## Target minimum direct gap of Al2GaInN4 (I-4) by varying the pressure

Using CP2K and PBE+D3, we sought the pressure at which the minimum direct gap of Al2GaInN4 (I-4) comes to 2.41 eV, with a tolerance of 0.02 eV. The possible settings are 0, 2.5, 5, 7.5 and 10 GPa, and no others.

Starting at 0 GPa, we obtain 2.08 eV. Since the first run was already at an end of the range and came out too low, all remaining settings lie on one side. 2.5 GPa is next and gives 2.17 eV.

From a straight line through the last two runs, the estimate is 9.2 GPa. The run at 10 GPa, nearest to it, gives 2.40 eV. The target, 2.41 eV, is met within tolerance, and the search ends.